ZnS (zinc blende): setting the mean nearest-neighbour distance by changing the pressure

For ZnS (zinc blende), the pressure is changed until the mean nearest-neighbour distance is 2.308 Å, within 0.004 Å. All runs are done with PBE in VASP. Only the values 0, 2.5, 5, 7.5 and 10 GPa can be sampled in the calculations.

A first run at 0 GPa yields 2.358 Å. The last value was too high. It is known that pressure usually brings the atoms closer together. This points to 2.5 GPa as the next setting. The run gave 2.332 Å.

The last two runs, joined by a straight line, point to about 4.8 GPa. At 5 GPa, the nearest available setting, the result is 2.309 Å. This is within the tolerance of the target. The search ends here.

The runs are collected in the table that follows, in the order they were carried out.

| pressure (GPa) | mean nearest-neighbour distance (Å) |
|---|---|
| 0 | 2.358 |
| 2.5 | 2.332 |
| 5 | 2.309 |